## Density of Mg2CdAg (Heusler) as a function of strain along [111] under uniaxial stress

The aim is to find the strain along [111] under uniaxial stress at which the density of Mg2CdAg (Heusler) reaches 5.812 g/cm³, within 0.009 g/cm³. This is determined by calculations with PET-MAD-S 1.6 in UPET. The set of admissible settings is restricted to -2, -1, 0, +1 and +2 %.

The first run, at -2 %, gives 5.946 g/cm³. With the value too high, the relation that stretching a crystal usually lowers its density determines the side on which to continue. The run at -1 % returns 5.902 g/cm³. On a linear estimate from the last two runs, the target lies near +1.0 %. The closest setting available is +1 %, and the result there is 5.813 g/cm³. The deviation from 5.812 g/cm³ is within the tolerance. The search is therefore complete after three runs.